# Pressure and the density of ZrHf2TiO8 (P-4m2)

This entry tracks a search over pressure for ZrHf2TiO8 (P-4m2). The target is a density of 7.998 g/cm³ within 0.010 g/cm³, and each run uses PET-MAD-S 1.6 in UPET 0.3.1. We can run at 0, 1.5, 3 and 6 GPa, with nothing in between.

First run at 0 GPa: 7.939 g/cm³. Because pressure raises the density, a value that is too low means stepping toward 3 GPa. Result: 8.067 g/cm³.

Fitting a straight line to the last pair of runs points to about 1.4 GPa. At 1.5 GPa, the nearest setting on offer, the result is 8.004 g/cm³. Close enough to 7.998 g/cm³. Done after three runs.